Candidates from a set of 8 films that contain indium are calculated in turn, with MACE-MPA-0 in MACE, until one has a surface energy within 0.010 J/m² of 1.178 J/m².

The mean nearest-neighbour distance of each candidate is known from earlier calculations and is listed below.

| candidate | crystal structure | film | mean nearest-neighbour distance (Å) |
|---|---|---|---|
| AlIn2Sb3(100) | I-4m2 | 9.2 Å | 2.7635 |
| Ga2In2BiP3(010) | Cm | 4.1 Å | 2.4371 |
| AlIn2Cu3O6(100) | C2/m | 15.2 Å | 1.9138 |
| ZrInCuBi(100) | P4/nmm | 4.2 Å | 2.7417 |
| GaIn3P4(010) | Cm | 6.1 Å | 2.4593 |
| AlInCdO4(11-20) | R3m | 6.7 Å | 1.9765 |
| In4Ni(110) | Ccce | 5.6 Å | 2.6254 |
| AlInP2(010) | Cm | 4.0 Å | 2.3548 |

Earlier results for films that contain indium show that those with a larger mean nearest-neighbour distance mostly have a lower surface energy. This guides the choice. Starting with AlInCdO4(11-20), the result is 0.780 J/m². This is too low, so a crystal with a smaller mean nearest-neighbour distance is next: AlIn2Cu3O6(100), with 1.9138 Å. It gives 1.183 J/m². This crystal is the one sought, and the search ends.